### Matching a required mean nearest-neighbour distance within crystals of three elements

Among 8 crystals of three elements, we look for one whose mean nearest-neighbour distance equals 2.6546 Å within 0.0300 Å. SIESTA calculates the mean nearest-neighbour distance at the PBE+D3(BJ) level for one candidate at a time.

Each candidate's mean atomic mass is already known and appears below.

| candidate | structure | mean atomic mass (u) |
|---|---|---|
| Mg4CdTe5 | R3m | 84.8 |
| CaBrCl | P2/m | 51.8 |
| Mg4CdS5 | R3m | 37.0 |
| Mg3As2O8 | P2_1/c | 27.0 |
| AlB3P4 | P-43m | 22.9 |
| Sb2Te2Se | R-3m | 115.5 |
| AlGa3Sb4 | Cc | 90.4 |
| Mg3Ag2S4 | P-43m | 46.3 |

Among crystals of three elements, those with a higher mean atomic mass mostly have a larger mean nearest-neighbour distance, according to earlier results. We use this to choose the next candidate.

We start with Mg3As2O8, which gives 1.7981 Å.

The result falls short of the target. We move to a higher mean atomic mass and take AlGa3Sb4 (90.4 u), which yields 2.6705 Å.

That result matches the target within the tolerance, and this crystal is the one the search looks for.